At which biaxial strain in the (100) plane does the mean nearest-neighbour distance of Co3Ni2Si10 (Immm) come to 2.292 Å, within 0.002 Å? This was determined from SevenNet-l3i5 calculations in SevenNet. Only the settings -3, -2, -1 and 0 % are accessible in the present set of runs.

Our initial setting of 0 % gives 2.301 Å. At this stage the result was too high. It is known that stretching a crystal usually moves its atoms apart, so -1 % was chosen next, giving 2.292 Å. No further settings were tried, as this value falls within the tolerance. The search thus required two runs.